The question here was which of the 9 crystals of space group P-3m1 reaches an effective hole mass of 0.43 mₑ to within 0.03 mₑ. I used optB88-vdW in SIESTA and calculated the candidates one after the other. For each candidate, the minimum direct gap is known from earlier calculations, as shown in the following table.

\begin{tabular}{lr}
\hline
candidate & minimum direct gap (eV) \\
\hline
Sc2Ge2Se5 & 1.04 \\
Sc2Ge2S5 & 1.16 \\
YScAl2O6 & 4.22 \\
LaYAl2O6 & 3.65 \\
ZnCdSe2 & 0.86 \\
Al2InN3 & 2.60 \\
Mg2ZnO3 & 3.13 \\
Sc2InN3 & 2.17 \\
Sc4GeTe7 & 1.07 \\
\hline
\end{tabular}

My choice was guided by a trend in earlier results for crystals of space group P-3m1: those with a larger minimum direct gap mostly also have a larger effective hole mass.

My first calculation was for Sc4GeTe7, with a result of 0.37 mₑ. Since the result was below the target, I moved to a larger minimum direct gap and tried Sc2InN3 (2.17 eV), which gave 0.42 mₑ. The calculation for Sc2InN3 gave 0.42 mₑ, which is close enough to 0.43 mₑ. In total I needed two runs.